**Determination of the pressure at which SiO2 (P6_222) attains a given lattice parameter c**

The lattice parameter c of SiO2 (P6_222) is to be brought to 5.5344 Å, with a tolerance of 0.0020 Å, by varying the pressure. All values are obtained from PBE+D3(BJ) calculations in VASP. It is assumed that runs are possible at 0, 2.5, 5 and 10 GPa and at no other settings.

The search is begun at 0 GPa, where 5.5706 Å is found. It is known that pressure usually shortens the lattice parameters. With the current value too high, the setting is therefore moved to 2.5 GPa, and 5.5503 Å is obtained.

A straight line through the last two runs reaches the target at about 4.5 GPa. The nearest available setting is 5 GPa, which gives 5.5349 Å. At 5 GPa, a value of 5.5349 Å is found, which meets the target. The search is therefore complete.